**The transverse speed of sound of crystals of space group Pm: selecting a candidate with a desired value**

Among 13 crystals of space group Pm, a crystal is sought with a transverse speed of sound of 3.57 km/s, within a tolerance of 0.10 km/s. The transverse speed of sound of each candidate is calculated in turn with PET-OMAD-S, using UPET.

For each candidate, the mean nearest-neighbour distance has been determined in earlier calculations. These values are collected below.

\begin{tabular}{lr}
\hline
candidate & mean nearest-neighbour distance (Å) \\
\hline
Cd2Ag4GeSnS8 & 2.39 \\
Zr3HfSi3Ge & 2.60 \\
PdPt2IrSi4 & 2.41 \\
Sc4Al3GaN8 & 2.08 \\
Al3InP4 & 2.38 \\
Ag3Ir3W4Mo2 & 2.70 \\
PdPtSiGe & 2.45 \\
Li6WSiO8 & 1.78 \\
Ga3In5Sb5P3 & 2.56 \\
Ga3InAs2P2 & 2.41 \\
HfNb3Si4 & 2.53 \\
Al3InN4 & 1.92 \\
TaNbW2C2N2 & 2.19 \\
\hline
\end{tabular}

Previous results for crystals of space group Pm indicate that the transverse speed of sound is mostly lower where the mean nearest-neighbour distance is larger. This relation informs the selection. The search begins with PdPt2IrSi4, whose transverse speed of sound is calculated to be 2.62 km/s. The result lies below the target. A candidate with a smaller mean nearest-neighbour distance is therefore selected, namely TaNbW2C2N2, at 2.19 Å, and its calculation yields 3.99 km/s. Since the value exceeds the target, the next candidate should have a larger mean nearest-neighbour distance. The choice falls on Al3InP4 (2.38 Å), which gives 3.50 km/s. Accordingly, this is the crystal that was looked for, and no further candidates need be examined.